The volume per atom of AlAsO3 (R3m) is to be brought to 11.37 Å³, within 0.03 Å³. The required pressure is found by runs with PBE, done in GPAW. Calculations can be carried out at 0, 1.5, 3, 4.5 and 6 GPa, and at no other settings.

First, 0 GPa is tried. It gives 11.68 Å³.

The present value is too high. The side to search is set by a known relation: pressure lowers the volume per atom. Accordingly 3 GPa is used. It yields 11.35 Å³. This is within the tolerance, and the search ends.